Setting pressure so that AlGaInN3 (Cmc2_1) has the wanted band gap

PBEsol calculations in VASP are used to find the pressure at which AlGaInN3 (Cmc2_1) has a band gap of 1.51 eV, to within 0.01 eV. The available settings are 0, 2.5, 5 and 10 GPa, and no runs can be made at other values.

The first run, at 0 GPa, gives 1.39 eV.

With the first run at one end of the range and its value too low, there is only one direction left to search. 5 GPa comes next and yields 1.51 eV.

This is within the tolerance, so the search ends.